At what pressure does the change in volume per atom of ZrO2 (fluorite) reach -3.522 %, within 0.100 %? Calculations with PBEsol in ABINIT answer the question. Runs were possible at a fixed set of values, namely 2.5, 5, 7.5 and 10 GPa.

At 2.5 GPa, the first calculation yields -0.953 %. The first result, from an end of the range, was too high. All remaining settings lie on one side of it. The next choice is 5 GPa. That run returns -1.868 %. By a linear estimate, the target lies near 9.5 GPa. The next run uses the closest setting, 10 GPa. It returns -3.576 %. This meets the target closely enough, and the search ends.